For GaN (rock salt), we want to find the share of Ga replaced by In at which the lattice parameter a comes to 4.48 Å, within 0.02 Å. We answer this with calculations using PBEsol in VASP. It helps to know from the start that runs are possible only at 0, 25, 50, 75 and 100 % and at no setting in between.

The search starts at 25 %, where the result is 4.36 Å. The result is lower than we want, but one run cannot tell us the direction to take. We therefore make a second run at 50 %, which gives 4.47 Å. This is within the tolerance, so we stop. In total the search needed two runs.